At what share of Al replaced by In does the Poisson's ratio of ScAl3O6 (R3) come to 0.272? A result within 0.003 is accepted, and each run is made with PBEsol in GPAW 26.7.0. It is assumed that runs are possible at 0, 33.3, 66.7 and 100 % and at no other settings.

The search is begun at 66.7 %, where 0.296 is found.

The value exceeds the target, but one run does not show which way to go. A further run at 33.3 % is made, and 0.294 is obtained.

The last step went in the right direction but not far enough, so the setting is moved further, to 0 %. This gives 0.270.

This is within the tolerance, and the search is ended.